The aim here is to find which of 11 crystals with the rock-salt structure has a Young's modulus of 129.40 GPa within 10.00 GPa, calculating the Young's modulus with AM05 in SIESTA for one candidate at a time. Previous calculations supply the volume per atom for all candidates, listed in the table that follows.

| candidate | volume per atom (Å³) |
|---|---|
| TaB | 11.8 |
| KCl | 32.2 |
| BaO | 21.2 |
| MoC | 10.2 |
| CaO | 13.7 |
| YS | 20.4 |
| TaC | 10.9 |
| LiH | 8.1 |
| YBi | 30.5 |
| InN | 12.8 |
| ZrC | 12.7 |

Earlier results for crystals with the rock-salt structure show that those with a larger volume per atom mostly have a lower Young's modulus, and this guided the choice of candidates.

The search begins with CaO, which gives a Young's modulus of 195.32 GPa.

Being too high, the result leads to BaO, a candidate with a larger volume per atom of 21.2 Å³. Its calculation gives 103.72 GPa.

From a straight line through the last two results, the target should lie at a volume per atom of about 19.1 Å³. Among the remaining crystals, YS, at 20.4 Å³, is closest and gives 122.63 GPa.

This is the crystal that was sought, and the search ends here.